## Finding a crystal with a given band gap among crystals of space group C2/m that contain chlorine

The aim was to find, among 13 crystals of space group C2/m that contain chlorine, a crystal with a band gap of 3.240 eV within 0.100 eV. Calculations used PBE+D3(BJ) in GPAW 26.7.0, one candidate after another. Earlier calculations provide the formation energy for all candidates. The table lists them.

| candidate | formation energy (eV/atom) |
|---|---|
| ZnCd2Cl6 | −1.20 |
| CuBiCl4 | −0.80 |
| LiBiCl4 | −1.37 |
| Ti3Br2Cl4F6 | −2.40 |
| Mg2ZnCl6 | −1.75 |
| GaAgCl4 | −0.94 |
| Bi4AsTe4Cl | −0.25 |
| TaCl4 | −1.43 |
| TlAuCl4 | −0.49 |
| ZrHfN2Cl2 | −1.95 |
| NbCl4 | −1.42 |
| NaInCl4 | −1.49 |
| NbS2Cl2 | −1.18 |

For crystals of space group C2/m that contain chlorine, earlier results show that the band gap is mostly smaller where the formation energy is higher. The search made use of this.

We began with TlAuCl4, which gives 0.000 eV.

The result falls short of the target. Mg2ZnCl6, with its lower formation energy of −1.75 eV/atom, gives 4.590 eV.

A linear estimate places the target near a formation energy of −1.38 eV/atom. The closest remaining candidate is LiBiCl4, with −1.37 eV/atom, which gives 2.808 eV.

The value is too low. The next candidate, NaInCl4, has a lower formation energy of −1.49 eV/atom and gives 3.227 eV.

Its value matches 3.240 eV within the tolerance, so this crystal is the one we looked for.